Our aim is a linear thermal expansion coefficient at 300 K of 4.66 ×10⁻⁶/K for Zr (hcp), within 0.09 ×10⁻⁶/K, by choosing the pressure. We find the right setting through PBEsol calculations done with Quantum ESPRESSO. Keep in mind that runs are possible at 0, 1.5, 3 and 4.5 GPa and at no other settings.

We begin at 0 GPa, which gives 5.31 ×10⁻⁶/K. Too high at the first, end-of-range setting. That leaves settings on one side only. The next, 3 GPa, gives 4.11 ×10⁻⁶/K. If we draw a straight line through the last two results, it meets the target near 1.6 GPa. We therefore run at 1.5 GPa, the closest available setting, and obtain 4.67 ×10⁻⁶/K. With this, the target of 4.66 ×10⁻⁶/K is met within the tolerance, and we stop.